The question is which of 14 crystals of space group Pm-3n has a density of 3.18 g/cm³, within 0.40 g/cm³. The density is calculated with LDA in the unnamed plane-wave code, for one candidate at a time.

For each candidate, the known mean atomic mass is listed below.

| candidate | mean atomic mass (u) |
|---|---|
| B | 10.8 |
| LaPd3S4 | 73.3 |
| Al | 27.0 |
| K | 39.1 |
| Ta3Sb | 166.2 |
| Sc | 45.0 |
| Nb3Sn | 99.4 |
| Fe | 55.8 |
| Te | 127.6 |
| V3Si | 45.2 |
| Mg | 24.3 |
| Pd | 106.4 |
| Na | 23.0 |
| Ni | 58.7 |

Earlier results for crystals of space group Pm-3n show that those with a higher mean atomic mass mostly have a higher density. This guides the choice. Al is the first candidate. Its density is 2.76 g/cm³. The value is too low. So the search moves to a higher mean atomic mass. The next candidate is K (39.1 u), which gives 1.00 g/cm³. The result for K goes the wrong way. The mean atomic mass is therefore not the only factor. The search continues. As the value falls short of the target, a candidate with a higher mean atomic mass is chosen, namely Ni (58.7 u), which yields 9.53 g/cm³. By a linear estimate, the target needs a mean atomic mass of about 44.1 u. Among the remaining crystals, Sc is closest (45.0 u). It gives 3.21 g/cm³. This is the crystal that was looked for. The search ends here.